Among 12 crystals of space group I-42d, we want one whose elastic constant C12 is 64.2 GPa, within 1.0 GPa. The elastic constant C12 is calculated for each candidate in turn, with SevenNet-l3i5+D3(BJ) in SevenNet 0.13.0. For each candidate, the mean nearest-neighbour distance from earlier calculations is listed below.

| candidate | mean nearest-neighbour distance (Å) |
|---|---|
| AgInTe2 | 2.78 |
| InAlSb2 | 2.71 |
| MgCdTe2 | 2.78 |
| GaAgTe2 | 2.67 |
| AgGaS2 | 2.35 |
| AlInP2 | 2.41 |
| AlAgS2 | 2.33 |
| MgCdS2 | 2.46 |
| LiGaSe2 | 2.44 |
| ZnPbP2 | 2.45 |
| AlInAs2 | 2.51 |
| MgCdSe2 | 2.59 |

Among crystals of space group I-42d, those with a larger mean nearest-neighbour distance mostly have a lower elastic constant C12, judging by earlier results. That shapes which candidate we try.

For the first candidate, AlAgS2, the elastic constant C12 is 67.4 GPa. That is too high, so we move to a crystal with a larger mean nearest-neighbour distance: AgGaS2, at 2.35 Å. It gives 64.4 GPa. This is the crystal we were looking for, so the search stops after two runs.